## Screening sheets that contain hafnium by ionisation energy

The question was which of 10 sheets that contain hafnium has an ionisation energy of 5.189 eV, within 0.060 eV. I calculated the ionisation energy one candidate at a time with HSE03 in VASP. The crystal structures were relaxed with PBE before these calculations.

For each candidate, the band gap is known from previous calculations:

\begin{tabular}{lr}
\hline
candidate & band gap (eV) \\
\hline
HfSn3SeS7 & 1.279 \\
Hf2Se3S & 1.187 \\
HfSn2S6 & 1.635 \\
Hf2TeSeS2 & 0.427 \\
HfSeS & 1.226 \\
Hf2SeS3 & 1.510 \\
HfSe2 & 1.142 \\
HfO2 & 6.237 \\
HfS2 & 1.923 \\
HfPtSe4 & 0.744 \\
\hline
\end{tabular}

To choose, I relied on what earlier results show for sheets that contain hafnium: where the band gap is larger, the ionisation energy is mostly higher too.

1. HfPtSe4 came first and gave 5.609 eV.
2. That is too high, so the next candidate needed a smaller band gap: Hf2TeSeS2, with 0.427 eV. It gave 5.183 eV.

Since this is within the tolerance, this crystal is the answer, found after two runs.